Here is our question. At which share of Br replaced by Cl does the mean nearest-neighbour distance of MgCrPBr (Pmm2) reach 2.405 Å, within 0.002 Å? We answer it with PBEsol calculations in VASP. Only the following settings can be chosen for a run: 0, 25, 50, 75 and 100 %.

We begin at 25 %. The first run gives 2.429 Å.

The result is above the target. We do not yet know the direction to move. We try 0 % and get 2.440 Å.

A straight line through the two latest points crosses the target at roughly 80 %. So we go to 75 %, the nearest setting. This gives 2.410 Å.

The direction was correct, but the step was too small. So we try 100 %. The result is 2.405 Å.

We are done. The run at 100 % gives 2.405 Å, close enough to 2.405 Å. In total we needed four runs.